The task: find which of 11 crystals that contain magnesium reaches a mean nearest-neighbour distance of 2.0587 Å, within 0.0300 Å, calculating one candidate at a time with PBEsol+D3 in SIESTA 5.4.2. For all candidates the mean atomic mass is known beforehand:

| candidate | structure | mean atomic mass (u) |
|---|---|---|
| MgF2 | rutile | 20.77 |
| Mg5Te4Se | I-4 | 71.09 |
| MgTe | wurtzite | 75.95 |
| MgSnO2 | P4mm | 43.75 |
| NaMgF3 | Cmcm | 20.86 |
| Mg5CdS6 | P31m | 35.52 |
| MgZnCl4 | P2/m | 38.58 |
| MgZnCdS3 | P3m1 | 49.71 |
| Mg2HgSe2S | I-4m2 | 73.20 |
| MgZnSe2 | P3m1 | 61.91 |
| MgZn2CdO4 | Pm | 41.43 |

For crystals that contain magnesium, earlier results link a higher mean atomic mass to a larger mean nearest-neighbour distance in most cases, which guides the choice of candidate.

The search starts with MgZnCdS3: 2.3881 Å. The value is too high, so NaMgF3 is tried next for its lower mean atomic mass of 20.86 u. It gives 2.0553 Å. The search therefore ends here with the crystal sought.